We ask at which share of Ge replaced by Sn the mean nearest-neighbour distance of Si3Ge3N8 (Cc) reaches 1.771 Å, within 0.002 Å, and answer with PBEsol calculations in the unnamed plane-wave code. Runs are available at 0, 33.3, 66.7, 83.3 and 100 % and at no other setting.

We start at 100 % and obtain 1.808 Å. The opening run at the edge of the range returns a value above the target. That leaves settings on one side only, and 83.3 % comes next, with a result of 1.797 Å. A straight line through the two latest points meets the target near 44 %. At 33.3 %, the closest available setting, we obtain 1.771 Å. The value is close enough to the target, so the search concludes after three runs.